A sequence of runs with rev-vdW-DF2 in VASP 6.6.1 is carried out to identify the pressure at which the band gap of GeSnO2 (Cmc2_1) equals 1.22 eV within 0.01 eV. The settings considered here are restricted to 0, 1.5, 3 and 4.5 GPa.

Starting at 0 GPa, the calculation gives 1.52 eV.

Since the result at the outermost setting already exceeded the target, only settings on one side were left. The calculation was then repeated with 3 GPa, which gave 1.29 eV.

From a straight line through the two most recent results, the target is expected at about 3.9 GPa. The run is made at 4.5 GPa, the nearest available setting, and gives 1.23 eV.

With this value, the target of 1.22 eV is met within the tolerance, so the search was ended after three runs.

A complete list of the runs, arranged chronologically, is given in the following table.

```
pressure (GPa)  band gap (eV)
0                        1.52
3                        1.29
4.5                      1.23
```